# Selecting from crystals of space group Cm by their minimum direct gap

The aim is to find, among 12 crystals of space group Cm, a crystal whose minimum direct gap is 1.79 eV within 0.10 eV. We calculate one candidate after another, using LAK in VASP 6.6.1. The geometries were not relaxed in this step, but earlier with r2SCAN.

The mean atomic mass of each candidate is already known and is listed below.

| candidate | mean atomic mass (u) |
|---|---|
| MgZn7O8 | 38.1 |
| In2Se2S | 83.9 |
| Ta2O5 | 63.1 |
| Ga5InP6 | 54.1 |
| Al2In4Sb3P3 | 81.0 |
| Mg2Cd2Te3Se | 91.9 |
| ScAlN2 | 25.0 |
| Al5SbAs3P | 51.2 |
| ScAl2InO6 | 31.0 |
| Cd5PbSe3S3 | 91.9 |
| HfTi3O8 | 37.5 |
| GaInAsP | 72.6 |

Within crystals of space group Cm, earlier results show the mean atomic masses and minimum direct gaps mostly moving in opposite directions, with a higher mean atomic mass usually meaning a smaller minimum direct gap. This is what guides our choice. Our first choice is Al2In4Sb3P3. Its minimum direct gap is 0.56 eV. The value is too low. Al5SbAs3P has a lower mean atomic mass, namely 51.2 u, so it comes next, giving 1.71 eV. The value agrees with the target within the tolerance, and the search is complete after two runs.